For NiAs (NiAs type), the pressure is varied until the mean nearest-neighbour distance comes to 2.4269 Å within 0.0030 Å. Runs use VASP 6.6.1 with PBE. Each run must use one of the following settings: 0, 2.5, 5 and 10 GPa.

The search starts at 2.5 GPa with a result of 2.4407 Å. It is known that pressure usually brings the atoms closer together. As the value so far is too high, 5 GPa is chosen next and yields 2.4271 Å. With this result inside the tolerance, the search for 2.4269 Å is complete.